## Finding the biaxial strain in the (110) plane at which TiCu (P4/nmm) reaches a chosen density

For TiCu (P4/nmm), we look for the biaxial strain in the (110) plane at which the density comes to 6.2 g/cm³, allowing a deviation of 0.1 g/cm³. Each run uses optB88-vdW in VASP. Calculations are available only at the following settings: -3, -1.5, 0, +1.5 and +3 %.

The first run, at 0 %, gives 6.5 g/cm³. Physics tells us that stretching a crystal usually lowers its density. With the current value too high, the search moves to +3 %, which gives 6.2 g/cm³. That value lies close enough to the target of 6.2 g/cm³, and the search stops after two runs.